# Selecting from crystals that contain ruthenium by mean nearest-neighbour distance

This search covers 16 crystals that contain ruthenium. We seek a mean nearest-neighbour distance of 2.54 Å within 0.02 Å. Each candidate is calculated in turn with PET-MAD-S 1.6 in UPET.

The mean atomic mass is known for every candidate. It is listed below.

```
candidate	structure	mean atomic mass (u)
CuRu2P2I2	F-43m	83.1
CoNi2RuSi8	R3m	41.8
ZrHf2RuN4	Pmmm	75.7
TiRu2	I4_1/amd	83.3
Al4NiCuRhRu	Pmm2	54.3
LuRu3Si2	P6/mmm	89.1
NbPtRu2	P4/mmm	122.5
TaAlRu	Amm2	103.0
TaRu3	Cu3Au type	121.0
NiCuRu	I4mm	74.4
TiAlRuW	F-43m	89.9
TiNbPtRu	P4mm	109.2
Al4RuOs	P2_1/c	66.5
LaRu4P12	Im-3	53.8
ScRu	CsCl type	73.0
ZrVRu	P-62m	81.1
```

The choice follows a trend from earlier results for crystals that contain ruthenium: where the mean atomic mass is higher, the mean nearest-neighbour distance is mostly larger.

The first candidate is TaRu3. Its mean nearest-neighbour distance comes out at 2.74 Å. This is too high, so a crystal with a lower mean atomic mass is next: TiAlRuW, with 89.9 u. It gives 2.68 Å. Since the value is too high, we try ScRu. Its mean atomic mass of 73.0 u is lower. The result is 2.77 Å. The value for ScRu moved away from the target. Thus mean atomic mass is not the only factor. We go on. Since the value is too high, we try CoNi2RuSi8. Its mean atomic mass of 41.8 u is lower. The result is 2.32 Å. By a straight line through the last two points, the target lies near a mean atomic mass of 57.1 u. We take Al4NiCuRhRu, with 54.3 u, and obtain 2.53 Å. This is the crystal sought. In total, five runs were made.